Search over biaxial strain in the (010) plane for a chosen band gap of KLaSn2O6 (Amm2)

This search sought the biaxial strain in the (010) plane giving KLaSn2O6 (Amm2) a band gap of 2.613 eV, within 0.030 eV. All runs used HSE06@PBE with GPAW. Before these calculations, the structures were relaxed with PBE. Runs were possible only at -2, -1, 0, +1 and +2 %.

Run 1 was made at -2 % and gave 3.016 eV. The search opened at an extreme setting. The value there exceeded the target, so the next run moved inward to 0 %, which yielded 2.718 eV. A straight line through the two latest runs gave about +0.7 % for the target, so the next run was at +1 %, the closest available. It gave 2.549 eV. The target, 2.613 eV, was bracketed by 0 % and +1 % but not reached within the tolerance by either. Of the two, +1 % was closer and gave 2.549 eV. On a straight line between the results, the target fell at about +0.6 %.